We look for the biaxial strain in the (111) plane at which WO3 (ReO3 type) has a minimum direct gap of 2.61 eV. A difference of 0.02 eV is allowed. The runs use HSE06 in the unnamed plane-wave code. Only a fixed set of settings can be used. These are 0, +1.2, +2.4 and +3.6 %.

We start at +1.2 %. The result is 2.73 eV.

The result is too high, and one run cannot tell us which way to move. At +2.4 % we get 2.62 eV. This meets the target. The search is over after two runs.